### Defect formation energy across point defects in crystals that contain nitrogen: looking for a match

Using PET-OMat-S in UPET, I compute the defect formation energy of one candidate after another among 16 point defects in crystals that contain nitrogen until one is at -2.3 eV to within 0.2 eV. From earlier calculations I already have the maximum shift of a host atom of each candidate:

```json
[
  {"candidate": "Ge3N4", "crystal structure": "P31c", "defect": "N vacancy (site 4 of 4), cell of 27 atoms", "max. shift of a host atom (Å)": 0.08},
  {"candidate": "Ta2Nb3WC3N3", "crystal structure": "P31m", "defect": "Ta vacancy, cell of 35 atoms", "max. shift of a host atom (Å)": 0.12},
  {"candidate": "Ga4InN5", "crystal structure": "I-4", "defect": "He interstitial, cell of 31 atoms", "max. shift of a host atom (Å)": 0.05},
  {"candidate": "TiMoN2", "crystal structure": "C2/m", "defect": "N vacancy (next to 2 Mo and 4 Ti), cell of 31 atoms", "max. shift of a host atom (Å)": 0.14},
  {"candidate": "W2MoN3", "crystal structure": "P-6m2", "defect": "C interstitial, cell of 25 atoms", "max. shift of a host atom (Å)": 0.55},
  {"candidate": "ZnSiN2", "crystal structure": "P3m1", "defect": "N-on-Si antisite, cell of 36 atoms", "max. shift of a host atom (Å)": 0.36},
  {"candidate": "Ta2Nb2CN3", "crystal structure": "P3m1", "defect": "Ta vacancy (next to 3 C and 3 N), cell of 31 atoms", "max. shift of a host atom (Å)": 0.14},
  {"candidate": "ZrTiN2", "crystal structure": "P4/mmm", "defect": "Zr-on-Ti antisite, cell of 32 atoms", "max. shift of a host atom (Å)": 0.05},
  {"candidate": "GaAlN2", "crystal structure": "P3m1", "defect": "N vacancy (next to 1 Al and 3 Ga), cell of 35 atoms", "max. shift of a host atom (Å)": 0.11},
  {"candidate": "Sc2AlInN4", "crystal structure": "Pmm2", "defect": "In vacancy, cell of 31 atoms", "max. shift of a host atom (Å)": 0.08},
  {"candidate": "V2SiS2N2", "crystal structure": "P-6m2", "defect": "S vacancy, cell of 27 atoms", "max. shift of a host atom (Å)": 0.42},
  {"candidate": "HfTi2N3", "crystal structure": "P-3m1", "defect": "Hf-on-Ti antisite, cell of 24 atoms", "max. shift of a host atom (Å)": 0.06},
  {"candidate": "Zr4HfC2N3", "crystal structure": "Cm", "defect": "N vacancy (site 3 of 3), cell of 29 atoms", "max. shift of a host atom (Å)": 0.09},
  {"candidate": "Hf3C2N", "crystal structure": "Immm", "defect": "H interstitial, cell of 31 atoms", "max. shift of a host atom (Å)": 0.09},
  {"candidate": "Si2GeN4", "crystal structure": "Cc", "defect": "Si vacancy (site 1 of 2), cell of 27 atoms", "max. shift of a host atom (Å)": 0.31},
  {"candidate": "ZrTiCrN3", "crystal structure": "P3m1", "defect": "Ti-on-Cr antisite, cell of 24 atoms", "max. shift of a host atom (Å)": 0.04}
]
```

For point defects in crystals that contain nitrogen, earlier results suggest that when the maximum shift of a host atom is larger, the defect formation energy is mostly higher as well. That guides my next pick. For the Ta vacancy in Ta2Nb3WC3N3, the first candidate, the result is 2.9 eV. Above target. Next candidate: the Ti-on-Cr antisite in ZrTiCrN3, maximum shift of a host atom 0.04 Å, which is smaller. It gives -2.4 eV. Close enough to -2.3 eV. This is the one.